At which strain along [1-100] under uniaxial stress does the density of Ru (hcp) reach 12.446 g/cm³, within 0.010 g/cm³? This question is answered by calculations with r2SCAN in the unnamed plane-wave code. Each run must use one of the following settings: 0, +1.2, +2.4 and +3.6 %.

The run at +1.2 % serves as a starting point and gives 12.359 g/cm³.

The value obtained so far is too low. Since stretching a crystal usually lowers its density, the next run uses 0 %, which gives 12.441 g/cm³.

The result falls within the tolerance, and the search stops after two runs.